### Which of the films that contain zinc has the wanted band gap

We seek, among 13 films that contain zinc, one with a band gap of 2.6 eV (tolerance 0.1 eV). Candidates are calculated one by one with PBEsol in VASP.

The following table lists the mean nearest-neighbour distance for each candidate, taken from earlier calculations.

| candidate | crystal structure | film | mean nearest-neighbour distance (Å) |
|---|---|---|---|
| ZnCdTeSe(11-20) | R3m | 6.5 Å | 2.4990 |
| ZnRu2Si(110) | P4/mmm | 6.2 Å | 2.4842 |
| MnZn(110) | CsCl type | 4.2 Å | 2.5853 |
| ZnSb2O6(001) | P4_2/mnm | 18.7 Å | 1.9772 |
| ScZnAlO4(11-20) | R3m | 4.8 Å | 1.8699 |
| Mg2ZnCdO4(110) | P4mm | 6.6 Å | 2.1000 |
| Zn4CdSe5(11-20) | R3m | 8.1 Å | 2.4184 |
| Zn2Ag3Sn3(111) | – | 9 Å, Sn at the surface | 2.7654 |
| ZnNi(110) | P4/mmm | 7.5 Å | 2.4472 |
| Zn3Ni2Cu(110) | P4/mmm | 7.6 Å | 2.4526 |
| CaZn2P2(10-11) | P-3m1 | 12.3 Å | 2.4629 |
| MgZn3CdS5(11-20) | R3m | 7.8 Å | 2.3053 |
| ZnInNiBi(11-20) | P3m1 | 6.4 Å | 2.5365 |

We are guided by earlier results for films that contain zinc: where the mean nearest-neighbour distance is larger, the band gap is mostly smaller.

The first candidate is ZnInNiBi(11-20). Its band gap comes out at 0.0 eV. The value is too low. Moving to a smaller mean nearest-neighbour distance, ZnSb2O6(001) (1.9772 Å) gives 0.7 eV. Too low. We therefore take ScZnAlO4(11-20), whose mean nearest-neighbour distance is smaller (1.8699 Å), and obtain 2.9 eV. Hence the search for the target of 2.6 eV ends after three runs with no match. Both the guiding rule and the results obtained call for a mean nearest-neighbour distance between 1.8699 Å and 1.9772 Å, and none of the candidates still untried meets this. The nearest was ScZnAlO4(11-20)'s value of 2.9 eV.